# Search for a target bulk modulus among crystals of four elements

Which of 13 crystals of four elements has a bulk modulus of 41.5 GPa, within 6.0 GPa? The bulk modulus is calculated for one candidate at a time with PBE in the unnamed plane-wave code.

From earlier calculations, the candidates have the following formation energies.

```
candidate   structure  formation energy (eV/atom)
Zn4SiGeO8         I-4                       -1.76
Na2TiMoO6      P4/mmm                       -2.25
Zr2HfTa3N6      P-62m                       -1.35
Sr2TiNbO6      P4/mmm                       -3.00
Sn3Pb3Te5S       Pmmm                       -0.34
Ca3BAsO3     P6_3/mmc                       -2.39
Zn2SiSnO6          R3                       -1.76
Li4GeCS6           Cm                       -0.66
Hf2Ge2PI         P4mm                       -0.53
Li2Mn3CdO8       R-3m                       -1.74
Cd3Hg3Se5S       P3m1                       -0.41
YSc4AlN6           C2                       -1.63
NaYZr2O6        Fm-3m                       -2.89
```

In earlier results for crystals of four elements, those with a higher formation energy mostly showed a lower bulk modulus. Candidates are chosen with this in mind.

1. Zr2HfTa3N6 is taken first and gives 288.7 GPa.
2. Too high, so the search turns to a higher formation energy, choosing Sn3Pb3Te5S (-0.34 eV/atom), which gives 41.2 GPa.

This meets the target of 41.5 GPa within the tolerance, so the crystal is the one looked for.